Matching a required band gap within crystals of four elements

Which of 10 crystals of four elements has a band gap of 1.600 eV, within 0.200 eV? The band gap is calculated with HSE06@PBE in GPAW 26.7.0, one candidate at a time. Before these calculations, each structure was relaxed with PBEsol.

The candidates and their known mean atomic mass are as follows.

```
candidate    structure  mean atomic mass (u)
RbSr2AsI2        P-6m2                 98.24
CaAgTeF         P4/nmm                 73.64
Al3GaSb3As         R3m                 73.86
Al4GaBi3O12         R3                 49.83
Y2SiGeO7            Cm                 35.50
Zn3CdTeS3          R3m                 66.54
ZrHfSi2O8        I-4m2                 37.82
SrHfGa2O6          R32                 50.16
BaAl2SnO6        I-42m                 40.60
Cs2ZrI3Cl3         R3m                 93.79
```

The choice is guided by earlier results for crystals of four elements: a higher mean atomic mass usually comes with a smaller band gap.

1. For SrHfGa2O6, the first candidate, the band gap is 5.046 eV.
2. This is too high, so the next candidate has a higher mean atomic mass: Cs2ZrI3Cl3, with 93.79 u. It gives 3.331 eV.
3. The value lies above the target, so RbSr2AsI2 is chosen for its higher mean atomic mass, 98.24 u. It yields 1.512 eV.

This is within the tolerance, and the search stops at this crystal after three runs.